At what strain along [001] under uniaxial stress does the volume per atom of W (bcc) come to 15.71 Å³ (within 0.01 Å³)? To find out, we ran EAM calculations in LAMMPS 22 Jul 2025. Only a fixed set of settings is available for runs, namely -3, -2, -1 and 0 %.

We start at 0 % and get 15.85 Å³.

We know that stretching a crystal usually gives it more volume. With the current value too high, that points toward -1 %, which comes out at 15.78 Å³.

Drawing a straight line through the last two results puts the target near -2.0 %. We run the closest setting, -2 %, and get 15.71 Å³.

With that, the result is inside the tolerance and no further runs are needed.